# Determination of the share of Bi replaced by Ga required for a target lattice parameter a in AlBi3O6 (R3)

For AlBi3O6 (R3), the share of Bi replaced by Ga required to bring the lattice parameter a to 5.442 Å, within 0.040 Å, was established by a series of PBEsol calculations with Quantum ESPRESSO 7.5. Runs can be performed only at the settings 0, 33.3, 50, 83.3 and 100 %, and no intermediate values are accessible.

A first run at 100 % gave 4.940 Å. The first run was performed at an end of the range of settings and fell short of the target. The remaining candidates therefore lay on one side only, and the calculation was repeated with 50 %, giving 5.148 Å. The result moved toward the target without reaching it. A run at 33.3 %, further in the same direction, gave 5.438 Å. This result agrees with the target within the tolerance, so that no further runs were required.

The runs described above are summarized below in chronological order.

```
share replaced (%)	a (Å)
100	4.940
50	5.148
33.3	5.438
```